Which of 10 crystals of three elements has a refractive index of 3.1, within 0.1? To answer this, the refractive index of one candidate after another is calculated with PBEsol in VASP.

The minimum direct gap of each candidate is already known from earlier calculations and is listed in the table below.

| candidate | minimum direct gap (eV) |
|---|---|
| Ca3CdO4 (Cmmm) | 2.834 |
| HfSiO4 (P-6m2) | 4.886 |
| ScAl2N3 (P6_3mc) | 3.162 |
| CsMgF3 (cubic perovskite) | 6.879 |
| LiZnF3 (Pnma) | 3.951 |
| RbMgF3 (cubic perovskite) | 7.319 |
| LuTaO4 (C2/c) | 4.008 |
| Y2InN3 (Immm) | 1.556 |
| Cs3Sb2Cl9 (P321) | 2.221 |
| GaHO2 (Pnma) | 3.610 |

In earlier results for crystals of three elements, candidates with a larger minimum direct gap have mostly had a lower refractive index. This is used here to narrow the choice. We begin with LuTaO4, for which the calculation gives 2.2. The value is below the target. The next candidate therefore has a smaller minimum direct gap: Y2InN3, at 1.556 eV, gives 3.1. This crystal is therefore the one that was looked for, and the search ends here.